## Finding the biaxial strain in the (001) plane at which Rh (fcc) reaches a target in-plane stress

Question: at which biaxial strain in the (001) plane does the in-plane stress of Rh (fcc) reach 2.65 GPa, within 0.70 GPa? Calculations with PET-OMat-S in UPET 0.3.1 answer it. Runs are possible only at -1.6, -0.8, +0.8 and +1.6 %.

The first run, at -0.8 %, gives -3.39 GPa. The current result is too low. It is known that more stretching needs more tensile stress. This points to +1.6 %, which gives 6.09 GPa. The last two runs, joined by a straight line, point to about +0.73 %. The next run, at +0.8 %, the nearest available setting, gives 3.14 GPa. This lies within the tolerance, so the search ends after three runs.